We seek, among 13 films that contain silicon, one with a minimum direct gap of 0.46 eV (tolerance 0.09 eV). Candidates are calculated one by one with PBEsol in GPAW 26.7.0.

The following table lists the mean nearest-neighbour distance for each candidate, taken from earlier calculations.

| candidate | crystal structure | film | mean nearest-neighbour distance (Å) |
|---|---|---|---|
| Si2Ge2F(010) | – | 13 Å, H-capped, F at the surface | 2.10 |
| HfSiC2(11-20) | R3m | 6.6 Å | 1.92 |
| NbSi2BiO8(100) | I-4m2 | 6.8 Å | 1.73 |
| ZrSiC2(11-20) | R3m | 6.6 Å | 1.92 |
| Si3GeC2(110) | C222_1 | 9.1 Å | 2.01 |
| SiS2(110) | I-42d | 9.5 Å | 2.09 |
| CsRbSiI5Br(010) | Imm2 | 4.0 Å | 2.84 |
| SiO2(10-10) | P3_121 | 10.0 Å | 1.61 |
| SrCaAl4Si4(11-20) | – | 8 Å, Sr at the surface | 2.57 |
| MoSi3C4(11-20) | P3m1 | 6.2 Å | 1.84 |
| SiGe3Cl(010) | – | 13 Å, H-capped, Cl at the surface | 2.31 |
| SnSiO4(100) | I-4 | 13.1 Å | 1.70 |
| LiYSi(10-10) | P-62m | 6.0 Å | 2.70 |

In earlier results for films that contain silicon, the mean nearest-neighbour distance and minimum direct gap mostly move in opposite directions, a larger mean nearest-neighbour distance going with a smaller minimum direct gap. This shapes the choice.

Candidate 1 is SnSiO4(100), with a minimum direct gap of 2.56 eV. The result is too high, so a crystal with a larger mean nearest-neighbour distance comes next: SiGe3Cl(010), with a mean nearest-neighbour distance of 2.31 Å. It gives 0.18 eV. The linear estimate for the mean nearest-neighbour distance is about 2.24 Å. The nearest candidate left is Si2Ge2F(010) (2.10 Å), giving 0.43 eV. That is close enough to the target, so this crystal is the answer.